### Searching crystals that contain indium for a desired bulk modulus

Among 10 crystals that contain indium, we look for one with a bulk modulus of 185 GPa, within 6 GPa, calculating the bulk modulus with MACE-MPA-0+D3(BJ) in MACE for one candidate at a time.

Earlier calculations give the volume per atom for every candidate, as summarised in the following table.

\begin{tabular}{lrr}
\hline
candidate & structure & volume per atom (Å³) \\
\hline
Y2Sc2InN5 & I4mm & 12.92 \\
Ga5InTe5Se & Cm & 29.38 \\
Li4GaIn3Se8 & R3m & 24.92 \\
AlInP2 & P-4m2 & 22.89 \\
In4SeS3 & P-6m2 & 27.97 \\
Al4In2WO12 & P1 & 10.41 \\
GaIn3As2P2 & P-4m2 & 25.73 \\
InCuO2 & R-3m & 14.04 \\
AlIn3Hg2Te8 & C2 & 34.32 \\
ScIn3O6 & R3 & 12.70 \\
\hline
\end{tabular}

For crystals that contain indium, earlier results indicate that the bulk modulus is mostly lower where the volume per atom is larger. We rely on this when choosing candidates.

First in line is Li4GaIn3Se8. Its bulk modulus is 37 GPa. To bring the result up, we pick a crystal with a smaller volume per atom, namely Al4In2WO12 (10.41 Å³), and obtain 181 GPa. That result lies within the tolerance, which makes this crystal the one sought. The search took two runs in total.